## Pressure as a control parameter for the lattice parameter a of LaCu2 (P6/mmm)

The question addressed here is the pressure needed for the lattice parameter a of LaCu2 (P6/mmm) to reach 4.2224 Å within 0.0040 Å. It is answered by PBEsol calculations run in the unnamed plane-wave code. Calculations are available only at 0, 2.5, 5, 7.5 and 10 GPa.

A first calculation at 7.5 GPa yields 4.2052 Å. It is known that pressure usually shortens the lattice parameters. Given a result that is too low, the search continued with 2.5 GPa, which gave 4.2479 Å. A straight line through the previous two results crosses the target at about 5.5 GPa. Taking the nearest available setting, 5 GPa, yields 4.2248 Å. The result is close enough to 4.2224 Å to lie within the tolerance, so the search stops here.